The exercise asked at which biaxial strain in the (11-20) plane the minimum direct gap of SiC (P6_3mc) reached 2.975 eV, within 0.007 eV. Calculations with PBE in GPAW 26.7.0 were used to answer it. Before these calculations, the crystal structures had been relaxed with PBEsol. Runs could be carried out only at 0, +0.8, +1.6 and +2.4 %, so the search was restricted to these settings.

Starting at 0 %, we found 3.122 eV.

With the first run at the end of the available range and its result too high, every remaining candidate lay on one side. We took +0.8 % next and obtained 3.079 eV.

Drawing a straight line through the last two results, we estimated the target at about +2.73 %. We ran at +2.4 %, the nearest available setting, and obtained 2.973 eV.

The result was close enough to 2.975 eV, within the tolerance, and the search stopped here.